We look for the pressure that gives CO2 (Cmce) an effective electron mass of 1.8 mₑ, within 0.1 mₑ. Each run is an mBJ calculation in VASP. The structures themselves were not relaxed here. That was done before, with HSE06+D3. Runs were possible at a fixed set of settings only. These were 0, 2, 4 and 6 GPa.

The first run is at 0 GPa. It gives 2.3 mₑ. A value that is too high at an end of the range leaves just one direction to go. So the search moves to 2 GPa. This run gives 1.8 mₑ. The value is within the tolerance. No further runs are needed.